The question here is which biaxial strain in the (001) plane brings the volume per atom of Pt6Si2Ge (Fmmm) to 16.13 Å³, with a tolerance of 0.04 Å³. The runs were done with r2SCAN in VASP 6.6.1. We can run the calculations at -0.8, 0, +0.8 and +1.6 %, and at no other settings.

The first run, at 0 %, gives 15.85 Å³.

The current result is too low. We know that stretching a crystal usually gives it more volume, so we move to +1.6 %, and the value there is 16.21 Å³.

With the target between the results at 0 % and +1.6 %, we choose +0.8 % next and obtain 16.03 Å³.

The target of 16.13 Å³ lies between the results for +0.8 % and +1.6 %, which are neighbours among the available settings. Neither is within the tolerance, so the search ends without a match. +1.6 % comes closest, at 16.21 Å³, and linear interpolation puts the target near +1.24 %.